The task is to find, among 12 crystals that contain magnesium, a crystal with a formation energy of -2.05 eV/atom, within 0.08 eV/atom. The formation energy is computed for one candidate after another, using r2SCAN in the unnamed plane-wave code.

The table lists the volume per atom of each candidate. These values come from earlier calculations.

```json
[
  {"candidate": "MgZn2O3", "structure": "P6_3mc", "volume per atom (Å³)": 11.812},
  {"candidate": "Mg5CdS6", "structure": "C2/m", "volume per atom (Å³)": 18.115},
  {"candidate": "MgCdO2", "structure": "R-3m", "volume per atom (Å³)": 11.175},
  {"candidate": "MgCuAgSiSe4", "structure": "I-4", "volume per atom (Å³)": 23.468},
  {"candidate": "Ba3MgO", "structure": "Pm-3m", "volume per atom (Å³)": 35.007},
  {"candidate": "MgZrTiO5", "structure": "Cmc2_1", "volume per atom (Å³)": 12.403},
  {"candidate": "BaMg4", "structure": "I4/mmm", "volume per atom (Å³)": 32.179},
  {"candidate": "Mg2ZnSn2", "structure": "P2/c", "volume per atom (Å³)": 23.772},
  {"candidate": "MgPbAsP", "structure": "I2_12_12_1", "volume per atom (Å³)": 27.790},
  {"candidate": "MgScAg2", "structure": "Heusler", "volume per atom (Å³)": 18.890},
  {"candidate": "MgZn3O4", "structure": "R3m", "volume per atom (Å³)": 11.802},
  {"candidate": "MgZnSe2", "structure": "Pmc2_1", "volume per atom (Å³)": 24.523}
]
```

Earlier results give us a guide for crystals that contain magnesium. The volume per atom and the formation energy mostly rise together in them. So a larger volume per atom points to a higher formation energy. First we take MgScAg2. Its formation energy is -0.27 eV/atom. The last result lies above the target. We pick MgCdO2, since its volume per atom of 11.175 Å³ is smaller. Its result is -2.06 eV/atom. This lies within the tolerance. The search therefore stops at this crystal.